To find the biaxial strain in the (001) plane that brings the strain normal to the plane of GaIn2Cu3Se6 (P-4m2) to 0.65 % (within 0.10 %), I ran a series of revPBE+D3(BJ) calculations in CP2K 2026.2. My runs are limited to -1, -0.5, +0.5 and +1 %, with nothing in between.

At +0.5 % the first calculation gives -0.65 %. The result so far is too low, and a crystal that is stretched in a plane usually gets thinner across it. That points to -1 %, and the run there gave 1.32 %.

A straight line through the last two runs reaches the target at about -0.49 %. The nearest setting I can use is -0.5 %, which gives 0.71 %. Since this is within the tolerance, I ended the search here.